Search over share of Mg replaced by Be for a chosen density of MgC2 (rutile)

Search over share of Mg replaced by Be for MgC2 (rutile): the density should come to 1.98 g/cm³ within 0.01 g/cm³. Calculations: r2SCAN+rVV10, VASP. Runs are limited to 0, 25, 50, 75 and 100 %.

The first run, at 25 %, gives 2.09 g/cm³. Above target. To find the direction, a second run at 0 %: 2.13 g/cm³. The last two points put the target near 94 % on a straight line. Run at 100 %, the nearest available, gives 1.91 g/cm³. Drawing a straight line through the last two results gives about 68 %. 75 % is the nearest setting and yields 1.98 g/cm³. That is near enough to 1.98 g/cm³, so the search ends after four runs.